Calculations with PBEsol, run in VASP, were used to find the biaxial strain in the (001) plane that brings the density of states near the Fermi level of Ti2Pb2P3F3 (Pmmm) to 0.330 states/eV per atom, allowing a deviation of 0.007 states/eV per atom. For this question the available runs cover -4.5, -3, -1.5 and 0 % only.

A first calculation at -3 % returns 0.357 states/eV per atom. The value lies above the target. With only one point it is unclear in which direction to move, so the next run is at 0 %. It gives 0.478 states/eV per atom.

Since the step led away from the target, the next setting, -4.5 %, lies on the opposite side. It gives 0.329 states/eV per atom. With this the result falls inside the tolerance, so no further runs are needed.

For reference, every run mentioned so far appears below, in the sequence in which it was performed.

```
strain (%)  DOS within 0.2 eV of the Fermi level (states/eV per atom)
-3                                                              0.357
0                                                               0.478
-4.5                                                            0.329
```